# The density of MgZnO2 (P-3m1) as a function of the strain along [11-20] under uniaxial stress

Calculations with the unnamed plane-wave code, using r2SCAN, are employed to determine the strain along [11-20] under uniaxial stress at which the density of MgZnO2 (P-3m1) equals 5.283 g/cm³ to within 0.006 g/cm³. Calculations are, however, available only at -2.4, -1.2, 0, +1.2 and +2.4 %, so the answer must be drawn from these settings alone.

A first calculation at 0 % produces 5.312 g/cm³. Because stretching a crystal usually lowers its density, a value that is too high indicates which side of the range to explore. The next run, at +2.4 %, yields 5.248 g/cm³. Taking the last two results to lie on a straight line gives an estimate of about +1.1 %, and the run is made at the nearest available setting, +1.2 %. It gives 5.280 g/cm³. The result lies within the tolerance, so no further runs are needed.